This search asks which share of P replaced by As gives In2SbP (P3m1) a density of 5.636 g/cm³, with a tolerance of 0.020 g/cm³. The answer comes from a series of calculations with PET-OMAD-S in UPET 0.3.1. Only 0, 25, 50, 75 and 100 % are available as settings for the runs, and any answer must be chosen from among them.

The first run is made at 75 % and gives a value of 5.569 g/cm³.

That lies below the target, and one run alone cannot tell us the direction. A second run at 25 % gives 5.415 g/cm³.

From a linear estimate based on the latest two runs, the target should be reached at about 97 %. We choose 100 % as the nearest setting and obtain 5.639 g/cm³.

That result is close enough to the target, 5.636 g/cm³, and the search ends after three runs.